Which of 9 films with (100) faces has a work function of 4.5 eV, within 0.1 eV? We calculate the work function one candidate at a time with PBE in VASP.

We already have the mean nearest-neighbour distance for all candidates from earlier calculations. Here they are:

| candidate | crystal structure | film | mean nearest-neighbour distance (Å) |
|---|---|---|---|
| HgPtPb4(100) | I422 | 15.1 Å | 2.95 |
| MgZn(100) | Pmmn | 7.8 Å | 2.77 |
| SrAl4(100) | I4/mmm | 6.7 Å | 2.83 |
| LaIrSi3(100) | I4mm | 8.6 Å | 2.53 |
| TiWO4(100) | Cmmm | 10.0 Å | 1.92 |
| TiMo(100) | Cmmm | 11.1 Å | 2.62 |
| TaWSi4(100) | Cmmm | 6.9 Å | 2.58 |
| AlCu5(100) | C2/m | 19.0 Å | 2.56 |
| TaAs2(100) | C2/m | 12.3 Å | 2.63 |

Past results for films with (100) faces point the way: a larger mean nearest-neighbour distance has mostly come with a smaller work function, and the choice follows from that.

1. We start with SrAl4(100), which gives a work function of 3.9 eV.
2. Too low a value calls for a smaller mean nearest-neighbour distance. The candidate LaIrSi3(100), with 2.53 Å, is calculated next and gives 4.0 eV.
3. Below the target. TiWO4(100) has a smaller mean nearest-neighbour distance, 1.92 Å, and gives 4.7 eV.

No candidate left to try has a mean nearest-neighbour distance between 1.92 Å and 2.53 Å, which is where the results so far and the search rule place the wanted crystal. The search therefore ends without finding it. For reference, the closest value was 4.7 eV, for TiWO4(100).